Among 8 crystals of space group I4_1/amd, a crystal with a maximum zone-centre phonon frequency without LO shift within 20.0 cm⁻¹ of 434.3 cm⁻¹ is sought. Each candidate is calculated in turn with PBEsol, using VASP 6.6.1.

The known mean atomic mass of the candidates is as follows.

| candidate | mean atomic mass (u) |
|---|---|
| GeO2 | 34.88 |
| MgWO4 | 45.36 |
| ScAgO2 | 46.21 |
| LaPO4 | 38.98 |
| MgMoO4 | 30.71 |
| AuF | 107.98 |
| AlSb | 74.37 |
| MgCrO4 | 23.38 |

Earlier results for crystals of space group I4_1/amd show that those with a higher mean atomic mass mostly have a lower maximum zone-centre phonon frequency without LO shift. This trend guides the choice of candidates. The first candidate is MgWO4, with a maximum zone-centre phonon frequency without LO shift of 979.9 cm⁻¹. Being above the target, this calls for a higher mean atomic mass. AuF, at 107.98 u, gives 440.0 cm⁻¹. This crystal meets the target of 434.3 cm⁻¹ within the tolerance, and the search stops.